**What biaxial strain in the (0001) plane gives SnS2 (CdI2 type) the wanted minimum optical phonon frequency**

Question: at which biaxial strain in the (0001) plane does the minimum optical phonon frequency of SnS2 (CdI2 type) reach 205.45 cm⁻¹, within 0.40 cm⁻¹? I answer it with PBE+D3(BJ) calculations in Quantum ESPRESSO. The settings available to me are -1, -0.5, 0, +0.5 and +1 %, and no others.

I start at +0.5 %, which gives 199.36 cm⁻¹. Too low, and the direction is unknown after one run. Second run at 0 %: 201.42 cm⁻¹. The linear estimate from the last two runs is about -0.98 %. Nearest setting available: -1 %. Result: 205.56 cm⁻¹. This is close enough to 205.45 cm⁻¹, and the search ends.